**The share of Si replaced by Ge at which Co2PdPtSi4 (Pm) reaches the maximum zone-centre vibration frequency I was after**

Using MACE-MPA-0 in MACE 0.3.16, I looked for the share of Si replaced by Ge at which the maximum zone-centre vibration frequency of Co2PdPtSi4 (Pm) equals 341.1 cm⁻¹ to within 1.0 cm⁻¹. I could only run the calculations at 25, 50, 75 and 100 %, so the answer has to come from those settings.

My first run, at 75 %, gives 305.8 cm⁻¹. The value is below the target. With only one point I cannot yet tell the direction, so my second run is at 50 %, giving 338.4 cm⁻¹. Right direction, not far enough. The next run, at 25 %, gives 344.7 cm⁻¹. No available setting meets the target of 341.1 cm⁻¹ within the tolerance. It sits between the results for 25 % and 50 %, which are neighbours, and the nearer one is 50 % at 338.4 cm⁻¹. Interpolating linearly between the two puts the target at about 39 %.